**Density of SiCO4 (P2) as a function of biaxial strain in the (001) plane**

Calculations with VASP at the PBEsol level are used to find the biaxial strain in the (001) plane at which SiCO4 (P2) has a density of 2.879 g/cm³ ± 0.009 g/cm³. The data set contains runs at 0, +1.5, +3 and +4.5 % and at no other settings.

The first run, at +1.5 %, gives 2.939 g/cm³.

Value so far: too high. Physically, stretching a crystal usually lowers its density. The search therefore moves to +4.5 %, with the result 2.816 g/cm³.

From the last two points, a straight line predicts the target at about +3.0 %. Running at +3 %, the nearest available value, gives 2.877 g/cm³.

This is within the tolerance, and the search ends.